Which of 11 crystals that contain aluminium has a mean nearest-neighbour distance of 1.89 Å, within 0.03 Å? We calculate the mean nearest-neighbour distance one candidate at a time with PBE+D3(BJ) in VASP. Below, we list the mean atomic mass of each candidate, available before the search.

| candidate | structure | mean atomic mass (u) |
|---|---|---|
| AlB2P3 | P-6m2 | 24 |
| Al4In4Te2Se3S3 | P3m1 | 72 |
| AlInCdS4 | R3m | 55 |
| Al2SeS | P-6m2 | 41 |
| ScAlTeSe2 | R3m | 71 |
| AlB7P8 | Fmm2 | 22 |
| AlGa2InS6 | R3 | 47 |
| LuAlO3 | P3m1 | 50 |
| AlAu2 | I4/mmm | 140 |
| Li2AlGaI8 | I-42m | 94 |
| AlGa3In2N6 | P31m | 46 |

Among crystals that contain aluminium, a higher mean atomic mass mostly goes with a larger mean nearest-neighbour distance, according to earlier results. The search uses this to pick candidates.

We start with Al2SeS, which gives 2.38 Å. The last value lies above the target, so the next candidate needs a lower mean atomic mass. We choose AlB7P8 (22 u), which gives 1.88 Å. The result identifies this crystal as the one sought, which completes the search.